Finding the right maximum gap near the Fermi level among gallium-doped crystals

Using the unnamed code with PBE, we calculate the maximum gap near the Fermi level of 9 gallium-doped crystals one at a time until one comes within 0.1 eV of 1.3 eV.

For reference, the following table lists the distance to the site's neighbours of each candidate, taken from earlier calculations.

| candidate | crystal structure | defect | mean distance to neighbours (Å) |
|---|---|---|---|
| Mg3Zn2O5 | Immm | Ga-doped, cell of 50 atoms | 2.0774 |
| SiGeSn2O8 | Cmm2 | Ga-doped, cell of 48 atoms | 2.0065 |
| Si3Sn | P-4m2 | Ga-doped, +1.6% biaxial strain in the (001) plane, cell of 32 atoms | 2.4786 |
| Si2SnC3 | Cm | Ga-doped, cell of 24 atoms | 2.0645 |
| SiO2 | P1 | Ga-doped, cell of 24 atoms | 1.8430 |
| MgMnTe2 | P-4m2 | Ga-doped, cell of 32 atoms | 2.8093 |
| AlInHgSe2S2 | C2 | Ga-doped, cell of 35 atoms | 2.4349 |
| ZnSiN2 | Pna2_1 | Ga-doped, cell of 32 atoms | 1.9283 |
| AlInAs2 | Ima2 | Ga-doped, cell of 32 atoms | 2.5137 |

For gallium-doped crystals, a larger distance to the site's neighbours has mostly gone along with a smaller maximum gap near the Fermi level in earlier results. That trend guides which candidate to try. We begin with Ga-doped MgMnTe2, whose maximum gap near the Fermi level comes out as 1.0 eV. With the result below the target, we try Ga-doped AlInAs2, whose distance to the site's neighbours of 2.5137 Å is smaller. Its result is 0.3 eV. This moves away from the target despite the rule of thumb, a reminder that the distance to the site's neighbours is only a rough guide. We continue with Ga-doped AlInAs2 set aside. Since the result is below the target, the next candidate should have a smaller distance to the site's neighbours. We pick Ga-doped AlInHgSe2S2 (2.4349 Å), which gives 1.3 eV. That settles it: this is the crystal the search set out to find.